**Looking through crystals that contain gallium for a given longitudinal speed of sound**

Here we search among 14 crystals that contain gallium for one with a longitudinal speed of sound of 5.39 km/s, within 0.10 km/s. Each candidate is calculated in turn with PET-OMat-S in UPET.

From earlier calculations, the volume per atom of each candidate is already known, and the table below lists these values.

```
candidate,structure,volume per atom (Å³)
MgMn6AlGa2As3,P-6m2,14.34
Li2La2GaSi2,Cmc2_1,21.72
AlGa2As2P,P3m1,22.74
YGa9In2N12,P1,12.95
Ga3InN4,P3m1,12.81
GaSb,zinc blende,30.02
Al6GaBP8,P1,19.56
AlGa5Bi6,Cm,33.89
Ga3InP4,P-43m,22.21
Al5GaAs3N3,P3m1,16.31
Ga6Sb3As2P,Pm,26.34
Al3GaB2As5P,Cm,19.58
GaN,rock salt,9.77
La2AlGaO6,P4/mmm,11.54
```

Among crystals that contain gallium, a larger volume per atom has mostly gone together with a lower longitudinal speed of sound in earlier results. This helps us decide which candidate to try.

We start with La2AlGaO6, which gives 6.97 km/s. The result is above the target, so we pick a crystal with a larger volume per atom. Al6GaBP8, at 19.56 Å³, gives 7.77 km/s. Al6GaBP8 takes us further from the target, which the rule of thumb does not predict. The volume per atom alone does not decide the outcome, so the search goes on. To bring the result down, we choose AlGa5Bi6, whose volume per atom is larger at 33.89 Å³. The calculation gives 3.04 km/s. Drawing a straight line through the last two points, we expect the target at a volume per atom of roughly 26.77 Å³. Ga6Sb3As2P, with 26.34 Å³, is nearest among those left. Its result is 4.33 km/s. Going by a linear estimate through the last two results, the target lies at a volume per atom near 20.14 Å³. Among the remaining crystals, Al3GaB2As5P is closest with 19.58 Å³, and it gives 6.03 km/s. From the last two results, a straight line reaches the target at a volume per atom of about 22.12 Å³. We take Ga3InP4 (22.21 Å³), the nearest remaining candidate, and get 5.45 km/s. This crystal meets the target of 5.39 km/s within the tolerance, which ends the search after six runs.